We ask at which pressure the lattice parameter c of ZrTi2N3 (P-3m1) reaches 7.49 Å, within 0.01 Å. PET-OMat-S calculations in UPET 0.3.1 answer this. Calculations are available only at 0, 2.5, 5 and 7.5 GPa.

A first run at 0 GPa yields 7.56 Å.
The current result is too high. It is known that pressure usually shortens the lattice parameters. The search therefore moves to 5 GPa, which gives 7.52 Å.
A linear estimate from the last two runs gives about 8.7 GPa. We run at 7.5 GPa, the closest setting, and obtain 7.49 Å.
This value is close enough to 7.49 Å. The search is complete after three runs.

Below, the runs appear in the order in which they were carried out.

| pressure (GPa) | c (Å) |
|---|---|
| 0 | 7.56 |
| 5 | 7.52 |
| 7.5 | 7.49 |